**Search over biaxial strain in the (001) plane for a set mean nearest-neighbour distance of Ni3PdSi2Ge2 (Pm)**

Target: a mean nearest-neighbour distance of 2.3242 Å for Ni3PdSi2Ge2 (Pm), within 0.0004 Å. To get there, the biaxial strain in the (001) plane is changed and each run is calculated in GPAW 26.7.0 with PBEsol. The available settings are -1.5, -1, -0.5 and 0 %, and no others can be run.

The first setting tried is 0 %, which gives 2.3302 Å. Current value too high. As stretching a crystal usually moves its atoms apart, −1 % is the setting to try now. It gives 2.3242 Å. Close enough to 2.3242 Å. Stopped after two runs.